Searching among crystals that contain silicon for a crystal with a chosen band gap

Target for this search: a band gap of 5.589 eV, within 0.200 eV, among 13 crystals that contain silicon. Candidates are calculated in turn with HSE06@PBE in GPAW. Before these calculations, all structures were relaxed with PBE.

Known values of mean atomic mass for the candidates are collected below.

```
candidate,structure,mean atomic mass (u)
Zr3Si3N8,Imm2,33.6
BeSiAs2,I-42d,46.7
Hf2SiN4,Cc,63.0
ZrSi2N4,Cc,29.1
LaTaSi2O8,I-4,42.0
Si3N4,I-43d,20.0
Si3Ge2C5,P3m1,29.0
SiGe3,Cm,61.5
Sr3SiSe,P3m1,74.0
Si3Ge3N8,Imm2,29.6
Si5PbC6,P31m,35.0
SiGeO4,P-6m2,27.5
Si7GeSn2,Cm,50.7
```

For crystals that contain silicon, earlier results indicate that band gap mostly falls where mean atomic mass is higher. The search uses this to pick candidates.

1. A first calculation on SiGe3 yields 0.861 eV.
2. The value lies below the target. A candidate with a lower mean atomic mass is needed. Si3N4, at 20.0 u, gives 5.503 eV.

With this result the crystal that was looked for has been found.